Searching crystals with the half-Heusler structure for a wanted minimum optical phonon frequency

There are 9 crystals with the half-Heusler structure to choose from. We look for one with a minimum optical phonon frequency of 232.7 cm⁻¹, within 3.0 cm⁻¹. The minimum optical phonon frequency is calculated with PET-OMat-S in UPET, one candidate at a time.

The table below lists the bulk modulus of each candidate from earlier calculations.

| candidate | bulk modulus (GPa) |
|---|---|
| CoPtSi | 193 |
| ScPdSb | 102 |
| HfNiGe | 142 |
| RuMoSi | 216 |
| MgCuSb | 67 |
| HfNiSn | 132 |
| ZrPdGe | 125 |
| HfNiSi | 160 |
| TaInPt | 156 |

For crystals with the half-Heusler structure, earlier results link two properties. A higher bulk modulus mostly comes with a higher minimum optical phonon frequency. We pick candidates with this in mind.

We begin with CoPtSi, which gives 214.2 cm⁻¹.

This is too low. So we pick a crystal with a higher bulk modulus: RuMoSi, with 216 GPa. It gives 232.7 cm⁻¹.

This crystal meets the tolerance. The search ends after two runs.